This part asks at which share of Al replaced by In the elastic constant C12 of ScAl3O6 (R3) comes to 153.1 GPa, with a tolerance of 0.4 GPa. To answer this, calculations were run with PBEsol in VASP 6.6.1. No settings other than 0, 33.3, 66.7 and 100 % can be used in the calculations.

At 33.3 %, the first calculation gives 164.1 GPa. This is too high, and one run alone does not show which way to go, so a second run is made at 0 %. It gives 172.0 GPa. Following a straight line through the last two points, the target should be reached at about 80 %. At 66.7 %, the closest setting available, the result is 153.2 GPa. With this value inside the tolerance, the search is finished.